This section finds the strain along [100] under uniaxial stress that gives KNbO3 (P4mm) a mean nearest-neighbour distance of 2.0962 Å, within 0.0006 Å. All runs used r2SCAN+D3(BJ) as implemented in the unnamed plane-wave code. Only 0, +0.8, +1.6 and +2.4 % are available as settings for the runs.

Starting at +1.6 %, we obtain 2.1004 Å. It is known that stretching a crystal usually moves its atoms apart. The result so far was too high, so the next setting was 0 %. This gave 2.0920 Å. A straight line through the last two runs reaches the target at about +0.80 %. The nearest available setting is +0.8 %, which gives 2.0965 Å. The target was 2.0962 Å, and this result is within the tolerance. The search ended after three runs.